Using UPET and PET-OMat-S, we look for the biaxial strain in the (11-20) plane at which the calculated density of LiO (P6_3/mmc) equals 2.42 g/cm³, allowing a deviation of 0.01 g/cm³. Keep in mind that runs are available only at -3, -1.5, 0, +1.5 and +3 %, so the answer has to be one of these values.

The first calculation, at 0 %, yields 2.31 g/cm³. Our current result is too low, and we know that stretching a crystal usually lowers its density. This tells us which side of the range to search, and the next run, with -3 %, gives 2.42 g/cm³. This meets the target of 2.42 g/cm³ within the tolerance, and the search is complete.